At which biaxial strain in the (001) plane does DyPtBi (half-Heusler) have a mean nearest-neighbour distance of 2.907 Å? A deviation of up to 0.001 Å is accepted. The search uses PET-OMat-S calculations run in UPET. Only the settings -1, -0.5, 0, +0.5 and +1 % are available for runs.

At 0 %, the first run gives 2.918 Å. The current value is too high. It is known that stretching a crystal usually moves its atoms apart. The next setting is chosen on that basis. The run uses -0.5 %. It gives 2.912 Å. By a straight line through the last two points, the target lies near -0.92 %. -1 % is the nearest setting available. It yields 2.907 Å. This value is within the tolerance around the target of 2.907 Å. The search is complete after three runs.